**Biaxial strain in the (111) plane as a means of setting the minimum direct gap of AlN (zinc blende)**

The aim is to find the biaxial strain in the (111) plane that brings the minimum direct gap of AlN (zinc blende) to 3.82 eV with a tolerance of 0.03 eV. Calculations are carried out at the WC level in PySCF. Prior to these calculations, all structures were relaxed using PBE. No settings other than -2, -1, 0, +1 and +2 % were included in the calculations.

At 0 %, the first run returns 4.04 eV. With the result too high and only one point available, the trend cannot be inferred, so we also calculate at -2 %, obtaining 4.24 eV.

The last two runs, joined by a straight line, indicate a setting of about +2.2 %. The nearest available choice is +2 %, returning 3.59 eV. A linear estimate based on the last two runs places the target near +0.6 %. The closest setting available is +1 %, which yields 3.82 eV. This value meets the target within the tolerance, and no further calculations are required.